### Matching a target maximum gap near the Fermi level within a set of point defects in crystals that contain tellurium

Using rev-vdW-DF2 in Quantum ESPRESSO 7.5, we work through 11 point defects in crystals that contain tellurium, one at a time, in search of a maximum gap near the Fermi level of 0.270 eV within 0.010 eV. For each candidate, the change in volume per atom is already known from earlier calculations:

```
candidate	crystal structure	defect	change in volume (%)
Bi2TeI	R-3m	6.25% Pb, −1.6% biaxial strain in the (0001) plane	-0.834
Mo2TeSeS2	P3m1	Bi-doped, cell of 24 atoms	1.060
Ge2Sb2Te5	P-3m1	5% As	-2.221
WMoTe2Se2	P-6m2	12.5% Sb	0.025
Bi2Sb2Te5Se	Cm	S-doped, cell of 30 atoms	-1.205
W4Te7Se	Pm	Mo-doped, cell of 24 atoms	-0.035
Ge2As2Te5	P-3m1	Br-doped, cell of 36 atoms	-0.278
Bi3SbTe6	R3m	5.56% As	-1.776
WMo3Te4S4	Pm	Ta-doped, cell of 24 atoms	0.547
GeSb2Te2S2	R3m	Pb-doped, cell of 28 atoms	0.262
Ga2In2Te3S	P3m1	Cd-doped, cell of 32 atoms	-1.501
```

Earlier results establish a rule that holds for point defects in crystals that contain tellurium: the change in volume per atom and the maximum gap near the Fermi level mostly rise together. This rule steers the search. The search starts at Ge2Sb2Te5 with 5% As, whose maximum gap near the Fermi level is 0.218 eV. Since the result is too low, the next candidate has a larger change in volume per atom. We choose Cd-doped Ga2In2Te3S (-1.501 %) and obtain 0.268 eV. This crystal is the one the search looks for, so it ends here.